For 13 crystals that contain oxygen, the task is to find one whose band gap equals 3.303 eV within 0.200 eV, by calculating the band gap of single candidates in VASP with HSEsol. All structures were relaxed beforehand with PBEsol, and these geometries were kept for the present calculations. The mean atomic mass of each candidate is already known and is listed below.

| candidate | mean atomic mass (u) |
|---|---|
| Sr4S3O (Pm-3m) | 57.8 |
| Y3InO (Pm-3m) | 79.5 |
| AlGaO3 (R-3) | 28.9 |
| ZrO2 (I4_1/amd) | 41.1 |
| Al3GaAg4O8 (R-3m) | 44.4 |
| Sc2BiBrO4 (P4/mmm) | 55.3 |
| BaVO3 (cubic perovskite) | 47.3 |
| Al2GaInO6 (Pm) | 33.5 |
| HfSiSn2O8 (Cmm2) | 47.7 |
| MgZn3O4 (Cm) | 35.6 |
| BaMoO3 (cubic perovskite) | 56.3 |
| Pr3InO (Pm-3m) | 110.7 |
| NaHO (R3m) | 13.3 |

Among crystals that contain oxygen, a higher mean atomic mass has mostly been found together with a smaller band gap in earlier results, and the search is guided accordingly. The search begins with AlGaO3, giving 5.905 eV. To bring the value down, the search moved to a higher mean atomic mass: Sr4S3O, with 57.8 u, gave 3.190 eV. The result lies within the tolerance, and the crystal is taken as the one that was looked for.